### A crystal with a chosen maximum zone-centre phonon frequency without LO shift among crystals that contain selenium

This entry follows a search among 11 crystals that contain selenium for a maximum zone-centre phonon frequency without LO shift of 268.29 cm⁻¹, to within 20.00 cm⁻¹. Each candidate was calculated in turn with MACE-MPA-0 in MACE.

The mean atomic mass of every candidate is already known and is listed below.

| candidate | structure | mean atomic mass (u) |
|---|---|---|
| CaCu2SnSe4 | I-4 | 75.22 |
| ScBiSeO2 | I4mm | 72.98 |
| Sn2Se3S | R-3m | 84.40 |
| Ge2BiSb3Se8 | C222 | 96.52 |
| Zn2Co6SeC | P4/mmm | 57.53 |
| TaNbSe5 | Imma | 95.53 |
| ZnPbSeS | Pmm2 | 95.90 |
| MgSiSeC | R3m | 35.84 |
| TaNbSe5 | Pmm2 | 95.53 |
| CdPbTeSe | P3m1 | 131.55 |
| Sr3Ga2Se6 | I4/mmm | 79.65 |

Earlier results for crystals that contain selenium show that those with a higher mean atomic mass mostly have a lower maximum zone-centre phonon frequency without LO shift. This guides the choice of the next candidate. First in line is TaNbSe5 (Imma). Its maximum zone-centre phonon frequency without LO shift is 243.04 cm⁻¹. That is too low, so a crystal with a lower mean atomic mass comes next: Sn2Se3S, with a mean atomic mass of 84.40 u. It gives 260.10 cm⁻¹. This crystal meets the target of 268.29 cm⁻¹ and is the one we wanted. The search took two runs.